The aim was to find the biaxial strain in the (001) plane at which the band gap of SnS (Pnma) reached 1.47 eV, within 0.01 eV. Calculations with HSE06 in PySCF 2.15.1 were used. The calculations used structures relaxed beforehand with r2SCAN. Runs were possible only at -1.6, -0.8, 0, +0.8 and +1.6 %.

Run 1 was made at +0.8 % and gave 1.51 eV. Since the result was too high and the direction was not yet known, a run at +1.6 % was added. It returned 1.58 eV. A straight line through the two latest runs gave about +0.34 % for the target, so the next run was at 0 %, the closest available. It gave 1.45 eV. The search ended without a match. Neighbouring settings 0 % and +0.8 % bracketed 1.47 eV, yet both missed the tolerance. 0 % came nearest with 1.45 eV, and a straight line between the two results crossed the target near +0.27 %.

Below is the full sequence of runs, given in the order they were performed.

```
strain (%),band gap (eV)
0.8,1.51
1.6,1.58
0,1.45
```